Our question: at what strain along [100] under uniaxial stress does the minimum direct gap of RbLiTa2O6 (Pmm2) reach 2.69 eV, within 0.01 eV? We answer it with SCAN calculations in GPAW. A note on structures. These were relaxed with PBEsol before the calculations here. Keep in mind that we cannot pick any setting we like. Runs exist for -1, 0, +1 and +2 % and nothing else.

Our starting point is -1 %. There the value is 2.79 eV. We started at the extreme setting. The value was too high. So we can only move in one direction, and +1 % comes next. It gives 2.69 eV. That is within the tolerance, so the search ends.